Locating a given minimum direct gap among crystals with the wurtzite structure

To identify which of 9 crystals with the wurtzite structure had a minimum direct gap of 1.4 eV within 0.2 eV, the candidates were calculated individually with SCAN in VASP. The atomic positions and cell shapes were taken from an earlier relaxation with PBE. The following table gives the mean atomic mass of each candidate, which was known before the search began.

| candidate | mean atomic mass (u) |
|---|---|
| SiC | 20 |
| CdS | 72 |
| SiSn | 73 |
| ZnO | 41 |
| SiGe | 50 |
| InP | 73 |
| GaN | 42 |
| BN | 12 |
| AlN | 20 |

Earlier work on crystals with the wurtzite structure had shown a general tendency for a higher mean atomic mass to accompany a smaller minimum direct gap, and the search followed this tendency.

For BN, the first candidate, the calculated minimum direct gap was 8.9 eV.

The value lay above the target, so the search moved to a higher mean atomic mass. For SiSn, with 73 u, the calculation gave 0.3 eV.

By a linear estimate from the two latest results, the target corresponds to a mean atomic mass of about 65 u. The closest remaining candidate, CdS at 72 u, yielded 1.5 eV.

This crystal satisfied the requirement of 1.4 eV, and the search closed after three runs.